Selecting from crystals of two elements by heat capacity at 300 K

The task is to find, among 14 crystals of two elements, a crystal whose heat capacity at 300 K is 23.77 J/(K·mol of atoms), within 0.20 J/(K·mol of atoms). Each candidate is calculated in turn with PET-OMAD-S as implemented in UPET 0.3.1.

The table below lists the known mean atomic mass of every candidate.

| candidate | mean atomic mass (u) |
|---|---|
| Na3Sb (P6_3/mmc) | 47.68 |
| ZnO (zinc blende) | 40.69 |
| CaPd (CsCl type) | 73.25 |
| Al3Pt (P-6m2) | 69.01 |
| NaAg2 (cubic Laves) | 79.58 |
| PtPb (NiAs type) | 201.14 |
| AlOs (CsCl type) | 108.61 |
| Mo3Si (Pm-3n) | 78.98 |
| AuPt3 (Cu3Au type) | 195.55 |
| NbC (WC type) | 52.46 |
| BaH2 (fluorite) | 46.45 |
| YCu5 (P6/mmm) | 67.77 |
| InN (rock salt) | 64.41 |
| InAs (zinc blende) | 94.87 |

In crystals of two elements, as earlier results show, those with a higher mean atomic mass mostly also have a higher heat capacity at 300 K. The search is directed accordingly.

1. A first calculation for InN yields 21.86 J/(K·mol of atoms).
2. With the result below the target, we continue with InAs, whose mean atomic mass is higher at 94.87 u. It gives 23.89 J/(K·mol of atoms).

This value agrees with the target of 23.77 J/(K·mol of atoms) within the tolerance, so this crystal is the one looked for.